At which pressure does the lattice parameter c of ZrTiSn2O6 (P4/mmm) reach 7.94 Å, within 0.01 Å? We answer this with PBEsol calculations in VASP 6.6.1. Only 0, 4, 8 and 12 GPa are available as settings for the runs.

We begin with 8 GPa, which gives 7.88 Å. With the value too low, we turn to 0 GPa, because pressure usually shortens the lattice parameters. This run gives 7.99 Å.

A straight line through the last two points meets the target at roughly 3.6 GPa. At 4 GPa, the nearest setting, we get 7.94 Å. With this result inside the tolerance, the search is complete.